At which share of Si replaced by Sn does the volume per atom of Si (P6_3/mmc) reach 27.1 Å³, within 0.7 Å³? PET-OMAD-S calculations in UPET 0.3.1 answer this. The set of possible settings consists of 0, 25, 50, 75 and 100 % and nothing in between.

The first run, at 100 %, gives 34.8 Å³. We start at the end of the available settings, and the value comes out too high. The remaining settings all lie on one side, so we take 50 % next and find 26.9 Å³. We accept this result, since it falls within the tolerance around the target 27.1 Å³. The search ends after two runs.